At which biaxial strain in its plane does the maximum zone-centre phonon frequency without LO shift of SnSeS (single layer) come to 319.5 cm⁻¹, within 1.0 cm⁻¹? We answer this with PBEsol calculations in VASP 6.6.1. Runs are available at -2, -1, 0, +1 and +2 % and at no other setting.

We start at 0 % and obtain 325.8 cm⁻¹. This is too high, and one run does not show which way to go, so we try -1 % next. It gives 332.4 cm⁻¹. A straight line through the last two runs reaches the target at about +1.0 %. The nearest available setting, +1 %, gives 319.2 cm⁻¹. That meets the target of 319.5 cm⁻¹ within the tolerance, and the search stops after three runs.